Finding a crystal with a target ionisation energy among films with (110) faces

This search targets an ionisation energy of 4.50 eV (within 0.08 eV) among 10 films with (110) faces. I calculate candidates one by one with PBEsol in GPAW. The structures used here had been relaxed beforehand with r2SCAN, a different method. From earlier calculations, I have the following values of band gap for the candidates.

| candidate | crystal structure | film | band gap (eV) |
|---|---|---|---|
| Ba2YNbO6(110) | Fm-3m | 12.0 Å | 2.55 |
| InSb(110) | zinc blende | 11.5 Å | 0.58 |
| LiCl(110) | rock salt | 8.9 Å | 5.08 |
| Na2Se(110) | antifluorite | 14.5 Å | 1.97 |
| LiInO2(110) | I4_1/amd | 7.7 Å | 1.35 |
| NaI(110) | rock salt | 11.3 Å | 3.09 |
| Li3ICl2(110) | I4/mmm | 13.7 Å | 4.81 |
| SrMgSe2(110) | P4/mmm | 14.8 Å | 0.90 |
| TiRhAs(110) | half-Heusler | 8.2 Å | 0.15 |
| Rb2SiF6(110) | Fm-3m | 12.2 Å | 6.66 |

Earlier results for films with (110) faces show that those with a larger band gap mostly have a higher ionisation energy. I use this trend to guide the choice of the next candidate.

A first calculation for Ba2YNbO6(110) yields 5.23 eV. Since the value is too high, the next candidate should have a smaller band gap. I take SrMgSe2(110) (0.90 eV), which yields 4.53 eV. I find the target of 4.50 eV met by SrMgSe2(110), with 4.53 eV, after two runs.